# Finding the pressure that gives InB5N6 (P-62m) the desired minimum direct gap

The search described below seeks the pressure at which InB5N6 (P-62m) has a minimum direct gap of 2.38 eV, within 0.03 eV, with every run done with r2SCAN+D3(BJ) in VASP 6.6.1. Runs are available at 0, 2, 4 and 6 GPa and at no other settings, which means the setting in question can only be one of these.

Starting at 0 GPa, the calculation gives 2.88 eV. With the first run placed at an extreme setting and its result too high, the remaining choices all lay on one side of it. The search therefore continued with 2 GPa, and the result there was 2.64 eV. A linear estimate from the last two results places the target near 4.2 GPa. The closest setting available is 4 GPa, where the value is 2.47 eV. Since the step was in the right direction yet too small, the next setting, 6 GPa, lies further on. It gives 2.32 eV. No available setting met the tolerance. The target 2.38 eV lies between the results for 4 GPa and 6 GPa, which are neighbours among the settings, but neither came close enough. The nearer of the two is 6 GPa, at 2.32 eV, and a straight line between the two results reaches the target at about 5.2 GPa.